# Which biaxial strain in the (100) plane gives AlGaInP3 (Cm) the wanted minimum direct gap

Question: which biaxial strain in the (100) plane brings the minimum direct gap of AlGaInP3 (Cm) to 1.903 eV, within 0.010 eV? Method: r2SCAN in VASP 6.6.1. Before these calculations, each structure had been relaxed with PBE. No setting other than -0.75, 0, +0.75 and +1.5 % is open for a run.

Starting at +1.5 % gives a value of 1.770 eV. The search began at the end of the range. That first value was too low. So the remaining settings all lie on one side. Next comes 0 %, which gives 1.948 eV. Since the target falls between the values at 0 % and +1.5 %, the next setting is +0.75 %. It gives 1.904 eV. +0.75 % gives 1.904 eV, which matches 1.903 eV within the tolerance. The search used three runs.